To find out at which biaxial strain in the (001) plane the in-plane stress of MgZnCd3Te5 (Cm) equals -0.796 GPa to within 0.100 GPa, a series of r2SCAN calculations was run in VASP. Only the settings -2, -1, +1 and +2 % were available for the runs.

A first run was made at -2 % and gave -1.153 GPa. It is known that more stretching needs more tensile stress. As the current value was too low, this pointed towards +1 %, and that run returned 0.539 GPa.

A linear estimate from the last two runs puts the target near -1.4 %, so I chose the nearest available setting, -1 %, where the result is -0.567 GPa. Neither -2 % nor -1 % meets the tolerance, although the target of -0.796 GPa lies between their results and the two settings are neighbours. The closest result is -0.567 GPa, from -1 %. Drawing a straight line between both results gives about -1.4 % for the target.